Among 15 crystals with the cubic perovskite structure, one with an effective electron mass of 0.22 mₑ is sought. The tolerance is 0.02 mₑ. Calculations use r2SCAN in VASP 6.6.1 and cover one candidate per run. Earlier calculations give the minimum direct gap for every candidate. The table lists them.

| candidate | minimum direct gap (eV) |
|---|---|
| ScAlO3 | 2.680 |
| KZnF3 | 6.559 |
| CsHgF3 | 3.335 |
| CaSiO3 | 5.882 |
| PbZrO3 | 2.869 |
| LiZnF3 | 6.365 |
| NaGeI3 | 0.372 |
| LaAlO3 | 4.142 |
| RbPbBr3 | 2.024 |
| LiPbBr3 | 1.998 |
| RbSnBr3 | 0.621 |
| BaLiH3 | 3.184 |
| SnSiO3 | 2.490 |
| CaSnO3 | 3.577 |
| KNbO3 | 2.623 |

Earlier results for crystals with the cubic perovskite structure show a trend. Those with a larger minimum direct gap mostly have a larger effective electron mass. This guides the choice of candidates.

KNbO3 is calculated first. It gives 0.41 mₑ.

The value lies above the target. So the next candidate should have a smaller minimum direct gap. RbSnBr3 is chosen, at 0.621 eV. Its result is 0.12 mₑ.

A straight line through the last two results puts the target at a minimum direct gap of about 1.311 eV. Among those left, LiPbBr3 comes nearest, at 1.998 eV. It gives 0.22 mₑ.

This crystal matches the target of 0.22 mₑ. The search is complete after three runs.